### Finding a crystal with a given net spin moment per atom among crystals of space group Pmna

This section searches 13 crystals of space group Pmna for one with a net spin moment per atom of 1.193 μB, to within 0.050 μB. Candidates are calculated one at a time with PBE+U in VASP 6.6.1.

Earlier calculations provide the volume per atom of each candidate, and the table below summarises them.

```
candidate,volume per atom (Å³)
Cr5TlO8,12.01
Cr2Ga3AgO8,11.33
NaGa3Co2O8,10.75
Cr5AgO8,11.37
LiGa3Fe2O8,10.49
FeAs2O6,17.62
LiGa3Co2O8,9.74
Fe5AgO8,11.46
V5AgO8,11.86
NaMn5O8,11.53
LiCo5O8,9.42
NaMn2Ga3O8,11.23
NaCrGa4O8,10.80
```

The choice was guided by a trend seen in earlier results for crystals of space group Pmna, namely that a larger volume per atom mostly comes with a larger net spin moment per atom.

The first calculation is made for Cr5AgO8 and gives 1.071 μB. With the result too low, V5AgO8 is chosen next for its larger volume per atom of 11.86 Å³. It gives 0.714 μB. The result for V5AgO8 moved away from the target, contrary to the rule of thumb, which shows that the volume per atom is not the only factor. The search nevertheless continues. With the result too low, Cr5TlO8 is chosen next for its larger volume per atom of 12.01 Å³. It gives 1.214 μB. Since this lies within the tolerance, the crystal in question is the one sought, and the search stops after three runs.